Control of the mean nearest-neighbour distance of SiGe3Sn2 (P3m1) by biaxial strain in the (0001) plane

GFN1-xTB calculations with tblite locate the biaxial strain in the (0001) plane giving SiGe3Sn2 (P3m1) a mean nearest-neighbour distance of 2.5216 Å (tolerance 0.0010 Å). Calculations are available only at -1, 0, +1 and +2 %.

At +1 %, the result is 2.5389 Å. With the value too high, the next step follows from physics: stretching a crystal usually moves its atoms apart. Hence −1 %, giving 2.5222 Å. This meets the target of 2.5216 Å within tolerance, ending the search after two runs.